## Determination of the biaxial strain in the (0001) plane that gives Mg4Zn3O7 (R-3m) a prescribed density

The aim is to establish the biaxial strain in the (0001) plane for which the density of Mg4Zn3O7 (R-3m) lies within 0.02 g/cm³ of 5.18 g/cm³. To this end, runs at several settings were made with r2SCAN in VASP 6.6.1. Only the settings -3, -2, -1 and 0 % are accessible to calculation.

The search begins at 0 %, where the value obtained is 5.08 g/cm³. The value obtained so far is too low. Since stretching a crystal usually lowers its density, the next run is made at -1 %, which gives 5.15 g/cm³. The last step went in the right direction but not far enough. The next run, at -2 %, gives 5.23 g/cm³. The search ends without a setting that satisfies the tolerance. The closest result, 5.15 g/cm³, belongs to -1 %. The target of 5.18 g/cm³ lies between the results for -2 % and -1 %, and a straight line between them meets it at about -1.4 %.